Screening of crystals that contain nickel by density

Among 14 crystals that contain nickel, the one with a density of 9.2 g/cm³, within 0.2 g/cm³, is sought. The density is calculated with LDA in SIESTA for one candidate at a time. The candidates are listed below together with their mean atomic mass, which is known beforehand.

```
candidate	mean atomic mass (u)
Al6Ni2Ru (P-3m1)	42.26
Co2NiPtSi4 (Pm)	60.50
NiSi (rock salt)	43.39
NiWSi4 (C2/m)	59.15
Ni3Pd (Pmm2)	70.62
AlNi3 (Pmmn)	50.77
Ni3AuSn2 (P6/mmm)	101.74
HfCoNiSi2 (Cccm)	70.46
NiPd2PtSi4 (Pm)	72.37
Al2Ni (Immm)	37.55
NiCu2O4 (I4_1/a)	35.68
CoNiRuSi6 (Imm2)	43.02
CoNi2Cu3Sn2 (Pm)	75.55
Ni3Cu3Sn2 (P-6m2)	75.52
```

In earlier results for crystals that contain nickel, the density is mostly higher when the mean atomic mass is higher. The selection of candidates is based on this. The first candidate is NiWSi4, for which a density of 7.1 g/cm³ is obtained. The last result falls short of the target. A candidate with a higher mean atomic mass is therefore calculated: CoNi2Cu3Sn2 (75.55 u), which yields 9.9 g/cm³. From the last two results, a linear estimate points to a mean atomic mass of roughly 71.45 u. Among those left, Ni3Pd is closest with 70.62 u. It returns 10.4 g/cm³. Contrary to expectation, Ni3Pd gives a value further from the target. This indicates that the mean atomic mass is not all that counts, and further candidates are considered. A lower mean atomic mass is sought in the next candidate because the last result lies above the target. This leads to Co2NiPtSi4, with 60.50 u, which gives 8.3 g/cm³. A linear estimate from the last two results places the target near a mean atomic mass of 64.84 u. The closest remaining candidate is HfCoNiSi2, at 70.46 u, which yields 9.2 g/cm³. With this result inside the tolerance, the crystal is identified as the one sought, after five runs.